### Finding the biaxial strain in the (001) plane that gives Ti2TaMo3 (Cmmm) a wanted density of states near the Fermi level

Here we search for the biaxial strain in the (001) plane that gives Ti2TaMo3 (Cmmm) a density of states near the Fermi level of 1.152 states/eV per atom, within 0.008 states/eV per atom, using vdW-DF-C09 in SIESTA. The structures used here come from an earlier relaxation with PBEsol, a different method. Only the settings -2, -1, 0, +1 and +2 % are available for runs.

The search begins at 0 %, which gives 1.074 states/eV per atom. That is too low, and one run does not show which way to go, so we try -1 %. It gives 1.113 states/eV per atom. A straight line through the last two runs reaches the target at about -2.0 %. The nearest available setting is -2 %, which gives 1.153 states/eV per atom. That is close enough to the target of 1.152 states/eV per atom, and we are done after three runs.